The task is to find the share of Zn replaced by Mg at which the mean nearest-neighbour distance of Zn5HgSe2S4 (Cm) reaches 2.4105 Å, within 0.0040 Å. Calculations with PBE in the unnamed plane-wave code answer it. The search is limited to 0, 20, 60, 80 and 100 %. Runs cannot be made at any other setting.

The opening run uses 0 %. It yields 2.4012 Å.

Run one sat at the edge of the available settings. It came out too low. The remaining candidates all lie on one side. Next is 60 %. Its value is 2.4500 Å.

The last two runs define a straight line. It meets the target near 11 %. The run is made at 20 %, the nearest setting, and gives 2.4107 Å.

The result meets the target of 2.4105 Å within the tolerance. The search stops after three runs.

The following table gathers every run from the text. Each appears in the order it was made.

| share replaced (%) | mean nearest-neighbour distance (Å) |
|---|---|
| 0 | 2.4012 |
| 60 | 2.4500 |
| 20 | 2.4107 |